### Finding the thickness of a film with (100) faces that gives MnAlGe (P4/nmm) the wanted density of states near the Fermi level

The task here is to find the thickness of a film with (100) faces at which MnAlGe (P4/nmm) has a density of states near the Fermi level of 0.791 states/eV per atom, allowing 0.010 states/eV per atom either way. The calculations use LDA in SIESTA. All structures come from an earlier relaxation with PBEsol. The settings at which I am able to carry out runs are 3.8, 5.8, 7.7 and 9.6 Å.

At 9.6 Å the calculation gives 0.594 states/eV per atom.

My first run used a setting at the end of the range, and its value came out too low. Only settings on one side remain, so I try 7.7 Å next, which gives 0.705 states/eV per atom.

I am moving the right way but have not arrived yet. The next run, at 5.8 Å, gives 0.797 states/eV per atom.

This is within the tolerance, so the search ends here.